Calculations with PET-OMat-S in UPET are used to find which of 10 crystals that contain sulfur has a bulk modulus of 37.8 GPa. Candidates are taken one by one, and a deviation of up to 0.8 GPa is accepted.

Known values of the volume per atom, from earlier calculations, are listed for each candidate below.

| candidate | structure | volume per atom (Å³) |
|---|---|---|
| Cd12TeSe9S2 | Cm | 29.73 |
| CuAgAs2S2 | Pmn2_1 | 21.75 |
| MgHg3SeS3 | R3m | 26.86 |
| Co3GeSnS2 | R-3m | 14.81 |
| Mg2HgTe2S | P3m1 | 31.21 |
| Mg7SeS6 | Imm2 | 23.61 |
| MgZn2SeS2 | P3m1 | 22.31 |
| Mg2Zn2Te3S | Pmm2 | 29.14 |
| Zn4Te2SeS | P1 | 25.59 |
| VSn3S8 | R-3m | 23.37 |

Earlier results for crystals that contain sulfur show that those with a larger volume per atom mostly have a lower bulk modulus. This guides the choice of the next candidate.

The first candidate is MgZn2SeS2. Its bulk modulus comes out as 58.7 GPa.

That is too high, so the next candidate has a larger volume per atom: MgHg3SeS3, with 26.86 Å³. It gives 47.7 GPa.

The last two results, on a straight line, point to a volume per atom of about 30.96 Å³. Among those left, Mg2HgTe2S is closest with 31.21 Å³. Its result is 38.5 GPa.

That matches the target of 37.8 GPa, so this is the crystal sought. The search stops here.